**Search over biaxial strain in the (0001) plane for a set volume per atom in GaAlN2 (R-3m)**

This brief seeks the biaxial strain in the (0001) plane that brings the volume per atom of GaAlN2 (R-3m) to 8.64 Å³ within 0.03 Å³, using PET-MAD-S 1.6 in UPET. Runs can be performed only at -2, -1, 0, +1 and +2 %.

At 0 %, the first result is 8.78 Å³. With the result too high and given that stretching a crystal usually gives it more volume, the search moves to -2 %: 8.48 Å³.

A straight line through the last two runs reaches the target at about -0.9 %. The nearest available setting is -1 %, which gives 8.63 Å³. That meets the target of 8.64 Å³ within the tolerance, and the search stops after three runs.